Matching a target minimum direct gap within a set of films with (100) faces

The target is a minimum direct gap of 2.0 eV ± 0.1 eV. Among 14 films with (100) faces, candidates are calculated one by one using PBEsol (unnamed code).

Earlier calculations give the mean nearest-neighbour distance of each candidate:

```
candidate,crystal structure,film,mean nearest-neighbour distance (Å)
Y2O3(100),–,"11 Å, O at the surface",2.21
In5Bi2P3(100),I-4m2,8.8 Å,2.61
Hf2Ti2SeO7(100),–,"12 Å, Se at the surface",1.95
In2BAs3(100),Imm2,9.8 Å,2.25
TeO2(100),P4_12_12,12.1 Å,1.89
MgBi2O6(100),P4_2/mnm,9.7 Å,2.06
Cd5Te3Se2(100),I-4m2,9.0 Å,2.67
HgSO4(100),Pmn2_1,13.1 Å,1.61
SiGeO4(100),Pmn2_1,5.6 Å,1.72
ScZrTaO6(100),P4_2nm,7.2 Å,1.95
In5Sb2P3(100),I-4m2,4.3 Å,2.55
Zn5TeSe4(100),I-4m2,4.1 Å,2.38
K5Ba2Sb3(100),I4/mmm,5.8 Å,3.43
AlGaAg2As2I2(100),C2,9.2 Å,2.50
```

Earlier results for films with (100) faces show that a larger mean nearest-neighbour distance mostly accompanies a smaller minimum direct gap. This trend guides the choice of candidates.

Starting with Cd5Te3Se2(100), the minimum direct gap is 1.2 eV. The result is too low. Next is a crystal with a smaller mean nearest-neighbour distance: Zn5TeSe4(100), with 2.38 Å. It gives 2.0 eV. This crystal is therefore identified as the one sought, and no further candidates are examined.